The target is a density of 3.79 g/cm³ for InH2F (P4/mmm), with an accepted deviation of 0.01 g/cm³. The required biaxial strain in the (001) plane is found from a series of PET-MAD-S 1.6 calculations in UPET. Calculations can be performed only at -1.5, -1, -0.5 and 0 %.

The first run is made at -1.5 % and gives 3.86 g/cm³. Because stretching a crystal usually lowers its density and the current value is too high, -1 % is chosen for the next run. It yields 3.83 g/cm³.

The last two runs are joined by a straight line, which meets the target at roughly -0.33 %. A run at -0.5 %, the nearest available setting, yields 3.79 g/cm³. This is within the tolerance around the target of 3.79 g/cm³, and the search is ended after three runs.